Finding the biaxial strain in the (100) plane that gives In3Au2Pd (Cmmm) its target density

This memo tracks a search: for In3Au2Pd (Cmmm), what biaxial strain in the (100) plane brings the density to 10.847 g/cm³ within 0.020 g/cm³? Each run uses r2SCAN in VASP 6.6.1. The settings available for runs are -3, -2, -1 and 0 %, and only those.

The first run, at 0 %, gives 10.739 g/cm³. So far the result is too low. We know that stretching a crystal usually lowers its density, so that points to -2 % as the next setting. It gives 10.967 g/cm³. From the last two runs, a linear estimate lands at about -0.9 %. The closest setting we can use is -1 %. Result: 10.851 g/cm³. That result is within the tolerance, which wraps up the search after three runs.